**Biaxial strain in the (0001) plane as a control on the density of Mg3Hg2SeS4 (R3m)**

To determine the biaxial strain in the (0001) plane that gives Mg3Hg2SeS4 (R3m) a density of 4.479 g/cm³ (within 0.010 g/cm³), I performed calculations with SevenNet-0 in SevenNet. The available data are limited to the settings -2, -1, 0, +1 and +2 %.

The first run, at +1 %, gives 4.425 g/cm³. The value so far is too low. Since stretching a crystal usually lowers its density, I move to −1 %, which gives 4.524 g/cm³. From the last two runs, a linear estimate puts the target at roughly −0.1 %. At 0 %, the nearest available setting, the result is 4.473 g/cm³. This meets the target of 4.479 g/cm³ within the tolerance, which concludes the search.